The aim is to find, among 12 crystals that contain gallium, one with an estimated Vickers hardness of 6.60 GPa, within 0.30 GPa. Candidates are calculated one by one with PET-OMAD-S in UPET 0.3.1. The table lists the formation energy of each candidate, taken from earlier calculations.

| candidate | formation energy (eV/atom) |
|---|---|
| GaIn2AsP2 (Cc) | -0.2514 |
| GaAlP2 (P3m1) | -0.4780 |
| Al3Ga2BN6 (P3m1) | -0.9945 |
| AlGa2In2As3P2 (Cm) | -0.2994 |
| Ga3In4BSb8 (P3m1) | 0.0458 |
| Ga5InSbAs5 (P3m1) | -0.2401 |
| Al2GaSbAs2 (Cm) | -0.2785 |
| Al3GaIn4N8 (P3m1) | -0.5433 |
| GaInBAs3 (P3m1) | 0.0799 |
| Ga3InSb4 (P-4m2) | -0.1027 |
| Ga6Sb5As (Cm) | -0.1408 |
| Al2GaIn2Sb5 (Cm) | -0.0942 |

Earlier results for crystals that contain gallium show that those with a higher formation energy mostly have a lower estimated Vickers hardness. This guides the choice of candidate.

For Al3GaIn4N8, the first candidate, the estimated Vickers hardness comes out as 10.54 GPa.

That is too high, so the next candidate has a higher formation energy: Ga3InSb4, at -0.1027 eV/atom. It gives 3.55 GPa.

The last two results, joined by a straight line, reach the target at a formation energy of about -0.2950 eV/atom. Of those left, AlGa2In2As3P2 (-0.2994 eV/atom) is closest. It gives 4.91 GPa.

Linear estimate: a formation energy of about -0.5438 eV/atom. Nearest remaining candidate: GaAlP2, at -0.4780 eV/atom. Result: 6.42 GPa.

This is the crystal that was looked for, so the search ends.